**Search over thickness of a film with (100) faces for the ionisation energy of HfO2 (P4_2/nmc)**

Question: at which thickness of a film with (100) faces does the ionisation energy of HfO2 (P4_2/nmc) reach 4.63 eV, within 0.04 eV? The answer is obtained from PBEsol calculations in Quantum ESPRESSO. Calculations are available only at 5.3, 8.9, 12.4 and 16 Å.

An initial calculation at 8.9 Å gives 5.08 eV. The result lies above the target. To find out which way the value moves, a run at 16 Å is made, giving 5.53 eV.

Wrong direction. Reversing to 5.3 Å yields 4.64 eV. The deviation from the target 4.63 eV is within the tolerance, so the search stops here.